# Finding the biaxial strain in the (001) plane that gives SiSn (Pmma) the wanted mean nearest-neighbour distance

To find the biaxial strain in the (001) plane that brings the mean nearest-neighbour distance of SiSn (Pmma) to 2.4574 Å, within a tolerance of 0.0010 Å, a sequence of LDA calculations was run with CP2K. Because runs can be performed only at -2.4, -1.6, -0.8 and 0 %, the discussion that follows is confined to these settings.

Starting at -0.8 %, one obtains 2.4756 Å.

The result so far was too high, and since stretching a crystal usually moves its atoms apart, the next run used -2.4 %, which gave 2.4576 Å.

As this result falls within the tolerance around the target of 2.4574 Å, the search stopped at this point.